For MgB2 (P6/mmm), the pressure is varied until the product of resistivity and mean free path lies within 0.020 ×10⁻¹⁶ Ω m² of 8.849 ×10⁻¹⁶ Ω m². The product of resistivity and mean free path at each setting is calculated with PW91 in VASP. Runs are available only at 0, 3, 6 and 9 GPa.

Run 1 at 9 GPa: 8.755 ×10⁻¹⁶ Ω m². A run at one limit of the range gave a value that is too low. The search can only move inward from there. Next comes 3 GPa, with a result of 8.950 ×10⁻¹⁶ Ω m². A straight line through the last two runs reaches the target at about 6.1 GPa. The nearest available setting, 6 GPa, gives 8.852 ×10⁻¹⁶ Ω m². The value falls inside the tolerance, and the search ends here.

The runs described above are summarized below in chronological order.

| pressure (GPa) | resistivity × mean free path (×10⁻¹⁶ Ω m²) |
|---|---|
| 9 | 8.755 |
| 3 | 8.950 |
| 6 | 8.852 |